This study searches for the thickness of a film with (001) faces that brings the work function of Al2Co (I4/mmm) to 3.11 eV, to within 0.04 eV, using PBEsol calculations in CP2K. Only the settings 4.1, 8.3, 12.4 and 16.6 Å were available for the runs.

The first run, at 4.1 Å, gives 3.95 eV. The opening run sat at one end of the available settings, and the value it produced was too high. The remaining candidates all lie on one side, so 12.4 Å comes next. Its result is 3.21 eV.

The direction was correct, but the step fell short. Continuing to 16.6 Å gives 3.11 eV. This is within the tolerance of the target, so the search ends here.